Which of 12 crystals that contain aluminium has a shear modulus of 37.35 GPa, to within 4.00 GPa? To answer this, the shear modulus is calculated for one candidate at a time, with LDA in SIESTA. For each candidate, the formation energy is already known from previous calculations. These values are collected below.

| candidate | structure | formation energy (eV/atom) |
|---|---|---|
| Al2BiAs | P-4m2 | −0.16 |
| InAlN2 | P3m1 | −1.03 |
| AlCdS2F | P4/mmm | −1.45 |
| Al2SeS | R3m | −0.89 |
| Al2CuAgS4 | I-4 | −0.90 |
| AlCo | CsCl type | −0.69 |
| AlGaSbAs | I2_12_12_1 | −0.26 |
| Al4AsP3 | P-43m | −0.58 |
| Al2SbAs | P-4m2 | −0.30 |
| AlAgHg2Te4 | I-42m | −0.19 |
| AlN | wurtzite | −1.92 |
| AlPbS2F | P4/mmm | −1.64 |

For crystals that contain aluminium, previous results indicate that the shear modulus is mostly lower where the formation energy is higher. The search makes use of this when choosing the next crystal.

We start with AlCo. Its shear modulus is 126.96 GPa. Since the value exceeds the target, the next candidate should have a higher formation energy. This is Al2BiAs, at −0.16 eV/atom, which yields 30.63 GPa. Assuming a straight line through the last two results gives an estimated formation energy of −0.20 eV/atom. Of the candidates still open, AlAgHg2Te4, with −0.19 eV/atom, is closest. It gives 15.82 GPa. Contrary to the rule of thumb, AlAgHg2Te4 takes us further from the target. Clearly formation energy is not the only factor, and we continue. As the result lies below the target, the next choice is Al2SbAs, with a lower formation energy of −0.30 eV/atom. It gives 35.13 GPa. Since this agrees with 37.35 GPa, the crystal sought has been found, after four runs.